A screen of crystals of space group I4/mmm for a chosen maximum zone-centre phonon frequency without LO shift

Using MACE-MPA-0 in MACE, we calculate the maximum zone-centre phonon frequency without LO shift of 11 crystals of space group I4/mmm one by one until a value of 139.83 cm⁻¹, within 20.00 cm⁻¹, is found. As a guide, the known values of the mean atomic mass are listed below for each candidate.

\begin{tabular}{lr}
\hline
candidate & mean atomic mass (u) \\
\hline
Pt2W & 191.3 \\
Ta2Te5 & 142.8 \\
NaIn2 & 84.2 \\
Al6Cu2Ru & 43.3 \\
Sc4Sb2O & 62.8 \\
Fe2CoNi & 57.3 \\
NiCu3 & 62.3 \\
Hf3C2N & 95.6 \\
Ba3Zr2Te7 & 124.0 \\
Sc2CuO4 & 31.1 \\
CeCu2Si2 & 64.7 \\
\hline
\end{tabular}

Earlier results for crystals of space group I4/mmm show a tendency for the maximum zone-centre phonon frequency without LO shift to be lower when the mean atomic mass is higher. This is used to guide the selection.

The first candidate is Fe2CoNi, with a maximum zone-centre phonon frequency without LO shift of 222.80 cm⁻¹.

The value exceeds the target, so we turn to a higher mean atomic mass and calculate NaIn2 (84.2 u), which yields 131.81 cm⁻¹.

The search thus ends with this crystal, which meets the target within the tolerance.